Our target is a density of 7.36 g/cm³ for TiNbGe2 (Cmmm), with a tolerance of 0.02 g/cm³. The setting we vary is the pressure, and each run uses r2SCAN in VASP 6.6.1. The available settings are 0, 2.5, 5, 7.5 and 10 GPa. Calculations at any other setting cannot be requested.

A first run at 0 GPa yields 7.24 g/cm³. So far the result is too low, and pressure raises the density. The search therefore moves to 2.5 GPa, on the side that corrects this, and obtains 7.37 g/cm³. Since this is close enough to 7.36 g/cm³, within the tolerance, no further runs are needed. The search took two runs in total.